We search 11 crystals that contain platinum for a shear modulus of 27.49 GPa, with a tolerance of 2.00 GPa. Candidates are calculated one by one using SevenNet-0 in SevenNet. Known values of the formation energy from earlier calculations are given for all candidates in the table below.

| candidate | structure | formation energy (eV/atom) |
|---|---|---|
| YPtBi | P4_2/mmc | -0.842 |
| Fe2CoPt | I4/mmm | -0.124 |
| Co4PdPt2Ir | P2/c | 0.014 |
| PdPt2IrSi4 | Pm | -0.662 |
| Fe2NiPt | P3m1 | 0.090 |
| CoNiPt | P4/nmm | 0.041 |
| FeCoNiPt | Pmmm | -0.059 |
| Au2PdPt | P2/m | 0.001 |
| PdPt3Si4 | P2_1/m | -0.647 |
| Co2Cu4PdPt | P4mm | 0.037 |
| Ni2PdPt | Pmm2 | -0.044 |

Earlier results for crystals that contain platinum show that those with a higher formation energy mostly have a higher shear modulus. This guides the choice of the next candidate. Starting with CoNiPt, we get 59.00 GPa. This is too high, so the next candidate has a lower formation energy: PdPt2IrSi4, with -0.662 eV/atom. It gives 20.47 GPa. We need a higher value and therefore a higher formation energy. The next candidate, PdPt3Si4 (-0.647 eV/atom), yields 28.25 GPa. This crystal meets the target of 27.49 GPa, and the search stops here.